The task is to find a crystal with a work function of 3.04 eV, within 0.04 eV, among 13 films that contain silicon. The work function of each candidate is computed separately with PBEsol in the unnamed code. The table lists the mean nearest-neighbour distance of every candidate, taken from earlier calculations.

\begin{tabular}{lrrr}
\hline
candidate & crystal structure & film & mean nearest-neighbour distance (Å) \\
\hline
Si6GeC(11-20) & R3m & 7.4 Å & 2.170 \\
CoNi3Si4(001) & – & 11 Å, Co at the surface & 2.245 \\
Co4SiGe3(010) & Cm & 7.3 Å & 2.271 \\
Ti2Si2GeC(001) & – & 9 Å, C at the surface & 2.060 \\
Si3C(11-20) & R3m & 8.5 Å & 1.995 \\
Pt2SiGe(010) & Pmc2\_1 & 18.0 Å & 2.416 \\
ZrSi(001) & Pnma & 10.6 Å & 2.561 \\
Hf2Si(100) & I4/mcm & 13.0 Å & 2.683 \\
NiPdSi4(11-20) & R-3m & 7.9 Å & 2.358 \\
HfPtSi(001) & Pnma & 18.7 Å & 2.543 \\
Ti2MoSi6(001) & C222 & 12.9 Å & 2.539 \\
BaPt4Si4(100) & I4/m & 12.7 Å & 2.468 \\
CoIrSiGe(001) & P2\_1 & 14.1 Å & 2.350 \\
\hline
\end{tabular}

Earlier results for films that contain silicon show that those with a larger mean nearest-neighbour distance mostly have a smaller work function. This guides the choice of the next candidate. We begin with Ti2Si2GeC(001) and obtain 4.21 eV. The value exceeds the target, so the choice moves to a larger mean nearest-neighbour distance. BaPt4Si4(100) (2.468 Å) gives 4.27 eV. Contrary to the expected trend, BaPt4Si4(100) lies further from the target. The mean nearest-neighbour distance alone does not decide the outcome, and we proceed. Since the result is above the target, we pick a crystal with a larger mean nearest-neighbour distance, namely Hf2Si(100) (2.683 Å). It gives 3.03 eV. The condition is satisfied, and the search is complete after three runs.